## AlGa2As2P (P3m1) and biaxial strain in the (0001) plane: a step-by-step search for a wanted minimum direct gap

In this example we want to find the biaxial strain in the (0001) plane at which the minimum direct gap of AlGa2As2P (P3m1) comes to 0.638 eV, within 0.010 eV. We answer this with calculations using PBEsol in VASP. It is important to know that the atomic positions and cell shapes came from an earlier relaxation with PBE. Only -1, -0.5, 0, +0.5 and +1 % are available as settings for the runs, and any answer must be chosen from among them.

To get started, we calculate at +1 % and obtain 0.618 eV.

Since the first run sat at the edge of the available settings and its value was too low, all remaining candidates lie on one side. Of these, +0.5 % comes next, and it gives 0.670 eV. Since +0.5 % and +1 % are neighbours and the target 0.638 eV lies between their results, there is nothing left to try, and neither result is close enough. The best we can offer is +1 %, with 0.618 eV. A straight line through the two results reaches the target at roughly +0.81 %.